This study searches 13 crystals that contain zirconium for a band gap of 2.78 eV within 0.20 eV. Each candidate is evaluated in turn with PBEsol as implemented in VASP. The crystal structures had previously been relaxed with LDA. The table below lists the previously known mean atomic mass of each candidate.

```
candidate,structure,mean atomic mass (u)
Y4ZrHfSi2O14,Cm,41.2
BaSrZr2O6,P4/mmm,50.3
ZrO2,I4_1/amd,41.1
Zr3Hf3C2N2,Pm,86.1
ZrTiCl2F2,P-6m2,41.3
ZrTiN,Pmn2_1,51.0
Zr3TiS8,Pmm2,48.2
ZrWSiN,R3m,79.3
ZrHfIn4Si2O14,Cm,45.9
ZrN,NiAs type,52.6
ZrClF,P6_3/mmc,48.6
Zr3TiSe8,Pmm2,79.4
Zr3TiO8,Pmm2,37.5
```

For crystals that contain zirconium, earlier data suggest that the band gap is mostly smaller where the mean atomic mass is higher, which is used to direct the search.

The initial calculation, for ZrWSiN, returns a band gap of 0.00 eV. The result is below the target, so ZrN, with a lower mean atomic mass of 52.6 u, is calculated next and gives 0.00 eV. With the value too low, a lower mean atomic mass is sought, and Zr3TiO8 (37.5 u) is selected. It returns 2.70 eV. Agreement with 2.78 eV is achieved within the tolerance, identifying this crystal as the one sought.